The objective is a band gap of 4.091 eV for Si3N4 (P6_3/m), to within 0.030 eV, by adjusting the strain along [0001] under uniaxial stress. Each run is a PBE+D3(BJ) calculation in SIESTA 5.4.2. Prior to these calculations, all structures were relaxed with PBE. Only the following settings can be evaluated: 0, +0.8, +1.6 and +2.4 %.

A first calculation at +0.8 % yields 3.920 eV. The value is too low, and one run alone does not indicate the direction of change. A second run at +1.6 % gives 3.745 eV.

Drawing a straight line through the two most recent results gives an estimate of about +0.02 %. At 0 %, the nearest setting available, the value is 4.099 eV. The result is close enough to the target, and the search stops after three runs.